## A crystal with the wanted maximum zone-centre phonon frequency without LO shift among crystals that contain tin

Using the unnamed code with PBEsol, I went through 11 crystals that contain tin one at a time to find one with a maximum zone-centre phonon frequency without LO shift of 769.3 cm⁻¹, within 20.0 cm⁻¹. For each candidate, the volume per atom from earlier calculations is as follows.

```
candidate	structure	volume per atom (Å³)
SnPbO3	cubic perovskite	13.5
Hf3SnO8	Immm	12.4
Al2Sn	P6_222	20.1
Cd2GeSnAs4	I-4	26.4
AuSn3	Cu3Au type	23.7
Ge3Sn3N8	R-3m	11.6
Be4SnSe4S	Imm2	19.1
TiSnO4	I-4m2	12.7
GeSnSeS	R3m	22.8
GeSn	I-4m2	22.6
GeSnP2	I-42d	21.6
```

Guide for the choice: in earlier results for crystals that contain tin, those with a larger volume per atom mostly have a lower maximum zone-centre phonon frequency without LO shift.

1. I started with SnPbO3, which gives a maximum zone-centre phonon frequency without LO shift of 673.0 cm⁻¹.
2. That's too low, so next is a crystal with a smaller volume per atom: Ge3Sn3N8, at 11.6 Å³. It gives 790.8 cm⁻¹.
3. A linear estimate from the two most recent results suggests a volume per atom of approximately 11.9 Å³. The nearest remaining candidate is Hf3SnO8, with 12.4 Å³, which yields 775.1 cm⁻¹.

Hf3SnO8 meets the target of 769.3 cm⁻¹ with 775.1 cm⁻¹, after three runs.